The task is to find a biaxial strain in the (001) plane for Ti2BrN2Cl (Pmm2). At that biaxial strain in the (001) plane, the band gap should be 0.474 eV, within 0.006 eV. Calculations with LDA in CP2K answer this. The settings at which a calculation may be performed are restricted to -1.5, -0.75, 0, +0.75 and +1.5 %.

The search begins at -1.5 %. There the value is 0.568 eV. The first value was too high. It came from a setting at the end of the range. Every other setting lies on the same side. We try -0.75 % and get 0.528 eV. A linear estimate from the last two runs points to about +0.26 %. The run at 0 % is the nearest possible. Its value is 0.494 eV. The last two runs give a straight line. That line hits the target at roughly +0.44 %. So the next run is at +0.75 %. It yields 0.463 eV. Here the search stops without success. The results for 0 % and +0.75 % lie on either side of 0.474 eV. No setting sits between these two. Neither result falls within the tolerance. Of the two, +0.75 % is closer, giving 0.463 eV. A linear estimate places the target near +0.48 %.